For TaCo2Rh (P4/mmm), the biaxial strain in the (100) plane is sought that yields a volume per atom of 12.68 Å³, with a tolerance of 0.01 Å³. Answers are obtained from PBEsol calculations carried out with GPAW 26.7.0. Calculations could be carried out only at -0.75, 0, +0.75 and +1.5 %.

An initial calculation at 0 % yields 12.59 Å³. The value obtained so far is too low. Since stretching a crystal usually gives it more volume, the next run used +0.75 %, which gave 12.69 Å³.

This falls within the tolerance, and the search is accordingly concluded. An interpolation between the calculated points places exactly 12.68 Å³ at about +0.675 %.